This entry records a search among 11 films with (11-20) faces for one with a surface energy of 2.143 J/m², within 0.080 J/m². Candidates are calculated one after another with PET-OMat-S, using UPET. Previously calculated values of the mean nearest-neighbour distance are as follows for each candidate.

| candidate | crystal structure | film | mean nearest-neighbour distance (Å) |
|---|---|---|---|
| MoC(11-20) | WC type | 8.7 Å | 2.120 |
| ZnSiCS(11-20) | R3m | 4.9 Å | 1.954 |
| CdHgS2(11-20) | R3m | 4.1 Å | 2.484 |
| ScCuTe2(11-20) | P3m1 | 6.4 Å | 2.653 |
| CoNiSi2Ge2(11-20) | R-3m | 5.8 Å | 2.344 |
| NaSbSeS(11-20) | R3m | 4.1 Å | 2.559 |
| MgZnCdTe3(11-20) | P3m1 | 4.5 Å | 2.691 |
| TaSi3C4(11-20) | P3m1 | 6.3 Å | 1.849 |
| Ge4SnTe4S(11-20) | R3m | 4.2 Å | 2.719 |
| K4ZnP2(11-20) | R-3m | 8.4 Å | 2.786 |
| SiGeC(11-20) | P3m1 | 8.3 Å | 1.976 |

Among films with (11-20) faces, a larger mean nearest-neighbour distance has mostly gone with a lower surface energy in earlier results. The search uses this to pick the next candidate. The first calculation, for NaSbSeS(11-20), gives a surface energy of 0.109 J/m². Since this lies below the target, the next candidate is TaSi3C4(11-20), with a smaller mean nearest-neighbour distance of 1.849 Å. It gives 2.106 J/m². The search is complete after two runs, as this is the crystal sought.